## Selecting a crystal by minimum direct gap from among crystals of three elements

This workflow searches 11 crystals of three elements for a minimum direct gap of 2.38 eV, accepting results within 0.07 eV. Each candidate is calculated in turn with G0W0@PBEsol in VASP. The geometries used here were obtained from an earlier relaxation with PBE+D3(BJ).

The candidates, with their known values of mean atomic mass, are as follows.

```json
[
  {"candidate": "Cu2ICl", "structure": "P4mm", "mean atomic mass (u)": 72.36},
  {"candidate": "Ga4TeSe3", "structure": "P3m1", "mean atomic mass (u)": 80.43},
  {"candidate": "BeIBr", "structure": "Ima2", "mean atomic mass (u)": 71.94},
  {"candidate": "Zn2AsI", "structure": "R3m", "mean atomic mass (u)": 83.15},
  {"candidate": "WSeS", "structure": "R3m", "mean atomic mass (u)": 98.29},
  {"candidate": "TiSO", "structure": "P-4m2", "mean atomic mass (u)": 31.98},
  {"candidate": "Sb2Te2Se", "structure": "R3m", "mean atomic mass (u)": 115.54},
  {"candidate": "In2SeS", "structure": "P3m1", "mean atomic mass (u)": 85.17},
  {"candidate": "InTeCl", "structure": "P6_3mc", "mean atomic mass (u)": 92.62},
  {"candidate": "GaInS2", "structure": "P-6m2", "mean atomic mass (u)": 62.17},
  {"candidate": "HfSO", "structure": "P-4m2", "mean atomic mass (u)": 75.52}
]
```

The search draws on a trend seen in earlier results for crystals of three elements, where a higher mean atomic mass mostly comes with a smaller minimum direct gap.

The search starts with HfSO. Its minimum direct gap comes out at 2.88 eV.

Too high. The next choice is Zn2AsI, whose mean atomic mass of 83.15 u is higher, and it yields 1.04 eV.

Linear estimate for the mean atomic mass at the target: about 77.59 u. Nearest remaining candidate: Ga4TeSe3, at 80.43 u, giving 1.19 eV.

After three runs, the workflow stops without finding a suitable crystal. The rule that guided the search, taken together with the values obtained, places the required mean atomic mass between 75.52 u and 80.43 u. No untried candidate lies within that interval. The nearest value came from HfSO, with 2.88 eV.